In this exercise we ask at which pressure the lattice parameter a of Sr2ZnWO6 (Fm-3m) reaches 7.9031 Å, within 0.0070 Å. We answer it with PBE calculations in VASP 6.6.1. Keep in mind that results can be obtained for 0, 2, 4 and 8 GPa only, so those are the settings we can check.

Run one is at 0 GPa and yields 8.0421 Å.

The current value is too high, and pressure usually shortens the lattice parameters. Both together point to 4 GPa as the next setting. Running it gives 7.9687 Å.

From the last two results, a straight line suggests about 7.6 GPa. So we try 8 GPa, the nearest available setting. The result is 7.9042 Å.

That is within the tolerance of the target, so no further runs are needed.